**The density across crystals of space group I4/m and how to locate a target value**

The task is to find, among 10 crystals of space group I4/m, one whose density is 7.90 g/cm³ to within 0.20 g/cm³. Each candidate is calculated in turn with SevenNet-0 in SevenNet. For every candidate we already know the mean atomic mass, as the following table shows.

| candidate | mean atomic mass (u) |
|---|---|
| ZrRuPb2O6 | 70.27 |
| Ta4C5 | 87.09 |
| Ca2LiRuO6 | 28.42 |
| Lu2AlFeO6 | 52.88 |
| Sr2ZrRuO6 | 46.35 |
| Nb5CN4 | 53.26 |
| Sr2ZrSnO6 | 48.12 |
| Ni4Mo | 66.14 |
| Sr2HfSnO6 | 56.84 |
| Sr2TiSnO6 | 43.78 |

Among crystals of space group I4/m, a higher mean atomic mass has mostly gone with a higher density in earlier results. This tells us where to look first.

The search starts at Ca2LiRuO6, and the density we obtain is 4.15 g/cm³. Too low. We therefore choose Nb5CN4, with a higher mean atomic mass of 53.26 u, and obtain 7.93 g/cm³. That is within the tolerance, so this crystal is the one we wanted.